Which of 12 crystals of space group Cm that contain arsenic has a mean nearest-neighbour distance of 2.486 Å, within 0.030 Å? Candidates are calculated one at a time with LDA in GPAW 26.7.0.

The following table gives the known mean atomic mass of every candidate.

| candidate | mean atomic mass (u) |
|---|---|
| Ba2Mg4Bi3As | 107 |
| TaCrWAsP2 | 92 |
| Al4AsP3 | 34 |
| B4As3P | 37 |
| AlGa2In2As5 | 77 |
| Ga4SbAsP2 | 67 |
| Al2InSb2As | 81 |
| Al3GaAsP3 | 40 |
| GaIn4As5 | 90 |
| Ga4AsP3 | 56 |
| B4AsP3 | 26 |
| Mg6BiAs3 | 58 |

The choice was guided by earlier results for crystals of space group Cm that contain arsenic, in which a higher mean atomic mass mostly comes with a larger mean nearest-neighbour distance.

The first candidate is Ga4SbAsP2, with a mean nearest-neighbour distance of 2.402 Å.

Since the value is too low, the next candidate should have a higher mean atomic mass. AlGa2In2As5 (77 u) is chosen and gives 2.470 Å.

This crystal is therefore the one that was looked for.